At what pressure does the density of ZnAg6Sn (Pmm2) come to 9.97 g/cm³ within 0.04 g/cm³? I determined this with r2SCAN calculations in VASP. The available runs cover 0, 2.5, 5 and 10 GPa and nothing in between.

Starting at 0 GPa, I obtain 9.76 g/cm³. With the value too low, I used what is known from physics: pressure raises the density. That pointed me to 5 GPa, and the run gave 10.22 g/cm³. By a linear estimate from the last two runs, the target lies near 2.3 GPa. I run the closest available setting, 2.5 GPa, and get 10.00 g/cm³. This result meets the target within the tolerance, and three runs were enough.